We wanted to find the pressure at which the isotopically pure lattice thermal conductivity at 300 K of InP (zinc blende) came to 54.79 W/(m K), within 1.00 W/(m K), and answered this with PBEsol calculations in Quantum ESPRESSO 7.5. Only 0, 2, 4 and 6 GPa were open to calculation, so the answer had to be chosen from among these values.

The search started with a run at 0 GPa, which gave 67.20 W/(m K). With the first run at the end of the available range and its result too high, every remaining candidate lay on one side. We took 2 GPa next and obtained 62.56 W/(m K). According to a straight line through the two latest points, the target lay near 5.3 GPa. A run at 6 GPa, as close to this as possible, gave 44.99 W/(m K). From the last two runs, a linear estimate put the target at about 3.8 GPa. The nearest setting we could use was 4 GPa. It gave 54.23 W/(m K). The value was within the tolerance of the target, which ended the search.